Finding the biaxial strain in the (100) plane for a target volume per atom in Si5Ge (C2/m)

The goal is the biaxial strain in the (100) plane at which Si5Ge (C2/m) has a volume per atom of 21.418 Å³, to within 0.050 Å³. Runs use PBEsol in VASP. Runs are only possible at the settings 0, +1.2, +2.4 and +3.6 %.

The first run, at 0 %, gives 20.441 Å³.

Stretching a crystal usually gives it more volume. With the value so far too low, the search continues at +2.4 %, which yields 21.067 Å³.

The last two runs, joined by a straight line, point to about +3.7 %. The closest setting we can use is +3.6 %, giving 21.390 Å³.

This meets the target of 21.418 Å³ within tolerance, and the search ends after three runs in total.